## Which biaxial strain in the (100) plane gives the wanted volume per atom for Zn2GaCuTe4 (I-42m)

For Zn2GaCuTe4 (I-42m), I need the biaxial strain in the (100) plane that brings the volume per atom to 27.889 Å³, within 0.040 Å³. The runs use HSE06 in the unnamed code. The available settings are -1.6, -0.8, 0, +0.8 and +1.6 %, and nothing in between.

Starting point +0.8 %. Result: 28.544 Å³.
The value so far is too high. Since stretching a crystal usually gives it more volume, I moved to -0.8 %, which gave 28.121 Å³.
Drawing a straight line through the last two results, I expect the target at about -1.68 %. At -1.6 %, the nearest setting, the result is 27.901 Å³.
This is close enough to 27.889 Å³. The search ends after three runs.